From 11 crystals that contain tin, a crystal with an elastic constant C13 of 52.48 GPa, within 2.00 GPa, is to be found. Candidates are calculated singly with PBEsol in the unnamed plane-wave code.

The table below lists the volume per atom of every candidate, as obtained in earlier calculations.

| candidate | structure | volume per atom (Å³) |
|---|---|---|
| CuAu5Sn6 | P-3m1 | 21.781 |
| MoSiSn | P3_212 | 16.215 |
| InNi6Sn | P-6m2 | 12.443 |
| CuAgSn2 | P-3m1 | 20.325 |
| CuAuPdSn2 | P3m1 | 18.666 |
| BeAg2SnS4 | I-4 | 20.555 |
| Nb4Sn3 | I4/mmm | 19.166 |
| MgAg2SnS4 | I-42m | 23.246 |
| Sn4Te3Se | R3m | 30.404 |
| Cu2Sn | I4/mmm | 15.212 |
| Si2SnC | P31m | 17.198 |

Among crystals that contain tin, a larger volume per atom has mostly been found together with a lower elastic constant C13 in earlier calculations, and the search is guided accordingly.

The search starts with MoSiSn, for which 109.46 GPa is obtained.

Too high. A larger volume per atom is chosen next, that of MgAg2SnS4 (23.246 Å³), which yields 54.34 GPa.

With two runs made in total, this crystal is identified as the one sought.